# Picking a crystal by mean nearest-neighbour distance from crystals of space group Imm2 that contain oxygen

I look among 13 crystals of space group Imm2 that contain oxygen for one with a mean nearest-neighbour distance of 1.8426 Å, to within 0.0100 Å. Each candidate is calculated in turn with rigid-ion Morse in LAMMPS 22 Jul 2025.

The candidates with their known mean atomic mass:

```
candidate     mean atomic mass (u)
Zn2NiO3                       39.6
Ti2SiGeO8                     27.0
MgZrAl2O6                     26.5
BaZrAl2O6                     37.9
CaSc2TiO6                     27.4
Si3Sn2O10                     32.1
Mg2Zn2SiSnO8                  32.4
TiSi2GeO8                     25.4
CaMgTi2O6                     25.6
SrSc2TiO6                     32.1
BaSc2TiO6                     37.1
SrCaSn2O6                     46.1
BaCaZr2O6                     45.6
```

My choice follows earlier results for crystals of space group Imm2 that contain oxygen, in which a higher mean atomic mass mostly came with a larger mean nearest-neighbour distance.

First candidate: BaCaZr2O6. Its mean nearest-neighbour distance comes out as 2.1854 Å.

Above target, so I go to MgZrAl2O6, with a lower mean atomic mass of 26.5 u, and get 1.9092 Å.

Too high. I switch to a lower mean atomic mass, choosing TiSi2GeO8 at 25.4 u: 1.8357 Å.

This crystal meets the target of 1.8426 Å, and the search is over.